For ZrNbGe2O8 (P-4m2), we look for the pressure that brings the volume per atom to 10.423 Å³, allowing a tolerance of 0.020 Å³. Each run is a PBEsol calculation in VASP. Only the following settings can be computed: 0, 1.5, 3, 4.5 and 6 GPa.

Our starting point is 6 GPa. There the result is 10.153 Å³.

We know that pressure lowers the volume per atom. With the current value too low, this points to 4.5 GPa as the next setting, and the run there gives 10.237 Å³.

Fitting a straight line to the last two points, we expect the target at roughly 1.2 GPa. The closest available choice, 1.5 GPa, yields 10.419 Å³.

This is within the tolerance, so the search ends here.